The search runs over 10 crystals of space group I4/mmm that contain oxygen. The target mean nearest-neighbour distance is 2.537 Å, within 0.010 Å. One candidate at a time gets a MACE-MPA-0 calculation in MACE 0.3.16. For each candidate, the mean atomic mass is already known. Here it is:

```json
[
  {"candidate": "Ga2SeO2", "mean atomic mass (u)": 50.1},
  {"candidate": "PbSb2As2O9", "mean atomic mass (u)": 53.2},
  {"candidate": "Ba4NbRuPb2O12", "mean atomic mass (u)": 67.5},
  {"candidate": "Ba2RuO4", "mean atomic mass (u)": 62.8},
  {"candidate": "CsLi2CuO2", "mean atomic mass (u)": 40.4},
  {"candidate": "Pb3SeO2", "mean atomic mass (u)": 122.1},
  {"candidate": "Sr4N2O", "mean atomic mass (u)": 56.4},
  {"candidate": "Sr4Ti2NbSnO12", "mean atomic mass (u)": 42.5},
  {"candidate": "Fe2O3", "mean atomic mass (u)": 31.9},
  {"candidate": "Ca2CuCl2O2", "mean atomic mass (u)": 35.2}
]
```

We can lean on earlier results for crystals of space group I4/mmm that contain oxygen. In those, the mean nearest-neighbour distance is mostly larger where the mean atomic mass is higher. So we pick candidates with that in mind.

The first candidate is Fe2O3. Its mean nearest-neighbour distance comes out at 1.915 Å. We fell short. So we pick Pb3SeO2, which has a higher mean atomic mass of 122.1 u. The result is 2.542 Å. This is close enough to 2.537 Å. So this crystal is the one we wanted.